The aim of this part is to find the pressure at which the volume per atom of Al2SbP (P-4m2) reaches 24.0 Å³, to within 0.1 Å³, using PBE calculations in GPAW 26.7.0. Only the settings 0, 1, 2 and 4 GPa were available for the runs.

At 0 GPa, the first calculation gives 25.2 Å³. Physics gives a clear hint here: pressure lowers the volume per atom. With the value too high, the next setting to try was 1 GPa, and it produced 24.8 Å³. The last step went in the right direction but not far enough, so the next run was made further on at 4 GPa, which gives 23.8 Å³. Since the results at 1 GPa and 4 GPa lie on either side of the target, the next step is 2 GPa, which lies between them and gives 24.4 Å³. Neither 2 GPa nor 4 GPa meets the tolerance, although the target of 24.0 Å³ lies between their results and the two settings are neighbours. The closest result is 23.8 Å³, from 4 GPa. Drawing a straight line between both results gives about 3.3 GPa for the target.